For VW2Si6 (C2/m), the lattice parameter b should reach 4.49 Å, give or take 0.01 Å. The setting varied is the share of Si replaced by Ge, and each run uses PBEsol in the unnamed code. Runs are available only at the following settings: 0, 33.3, 50, 83.3 and 100 %.

The first calculation is done at 83.3 % and comes out at 4.62 Å.

Too high so far. To find out which way to move, a second run is done at 100 %, with a result of 4.65 Å.

A straight line through the last two runs reaches the target at about 11 %. The nearest available setting is 0 %, which gives 4.49 Å.

That is within the tolerance of the target, so the search ends after three runs in total.